**Selecting from crystals that contain cadmium by volume per atom**

The question here is which of 14 crystals that contain cadmium has a volume per atom of 9.7 Å³, within 0.8 Å³. The volume per atom is calculated for one candidate at a time with r2SCAN+D3(BJ) in the unnamed code.

The mean atomic mass of every candidate is already known and is listed in the table below.

```
candidate     structure  mean atomic mass (u)
MgZnCdO3             Cm                 41.68
Zn3CdS2O2          Amm2                 50.58
Zn3CdTe4             Pm                102.37
CdSn5O6            Pmm2                 66.83
BaCdPF           P4/nmm                 74.93
Ga2CdAs2           Cmmm                 80.34
CaCdCu2Sn4O8       I4mm                 55.15
Zn3CdSe4          P-43m                 78.05
Rb4CdAsP            R3m                 80.03
Zn3CdTe4          P-43m                102.37
CdSn3O4            Pmm2                 66.57
TiCd2SiO6         Fm-3m                 39.68
In2CdSiO6         P-6m2                 46.61
Cd4Hg2Te3Se3       P3m1                122.54
```

Earlier results for crystals that contain cadmium indicate that a higher mean atomic mass mostly goes with a larger volume per atom, and the workflow uses this to choose among the candidates.

The first candidate is CdSn5O6, whose volume per atom comes out as 16.8 Å³. With the last result too high, In2CdSiO6 is chosen next for its lower mean atomic mass of 46.61 u. Its calculation gives 12.5 Å³. This is too high, so the next candidate should have a lower mean atomic mass. The choice is TiCd2SiO6, whose mean atomic mass is 39.68 u, and it gives 10.1 Å³. With this value the crystal meets the requirement, and no further candidates need to be calculated.